Screening crystals that contain aluminium by their transverse speed of sound

This search asks which of 11 crystals that contain aluminium reaches a transverse speed of sound of 3.50 km/s, within 0.09 km/s. We use PET-OMAD-S in UPET 0.3.1 and calculate one candidate at a time.

We do not need to calculate the mean atomic mass, because it is already known for all candidates, and the table lists it.

```
candidate,structure,mean atomic mass (u)
TiAl2,fluorite,33.94
AlInSbN,P3m1,69.39
Al3InP4,P-43m,39.96
AlGaIn4As2P4,Cm,69.14
AlGa2As3,Cmc2_1,65.20
Al4GaP5,R3m,33.25
AlGaInP3,P3m1,50.74
Ga3AlN4,Pm,36.52
Sc3AlN4,Pm-3m,27.23
Al2AsP,F-43m,39.96
ScAl2BiN4,R-3m,45.49
```

Earlier results for crystals that contain aluminium show that those with a higher mean atomic mass mostly have a lower transverse speed of sound. We used this to guide our choice of candidates. We start with AlGa2As3. Its transverse speed of sound is 2.76 km/s. The result is below the target. Following the rule of thumb, we turn to a lower mean atomic mass and try AlGaInP3 (50.74 u), which gives 3.08 km/s. A linear estimate from the last two results points to a mean atomic mass of roughly 31.76 u. Among the crystals not yet calculated, Al4GaP5 is nearest at 33.25 u, and we obtain 3.99 km/s. Since we are above the target, we look for a higher mean atomic mass. For Al3InP4 it is 39.96 u, and the result is 3.49 km/s. That matches the target of 3.50 km/s, and so this crystal is the one sought. The search took four runs in total.